### The density of AlBiO3 (R3m) as a function of biaxial strain in the (0001) plane

At what biaxial strain in the (0001) plane is the density of AlBiO3 (R3m) equal to 8.873 g/cm³, within 0.030 g/cm³? We settle this with PBEsol calculations in Quantum ESPRESSO 7.5. Keep in mind that the runs are limited to -2.4, -1.2, 0, +1.2 and +2.4 %.

At 0 %, the first result is 8.534 g/cm³.

We are too low at the moment. Recall that stretching a crystal usually lowers its density. Following that, we try -2.4 % next, which gives 8.888 g/cm³.

This lands close enough to 8.873 g/cm³, and we stop.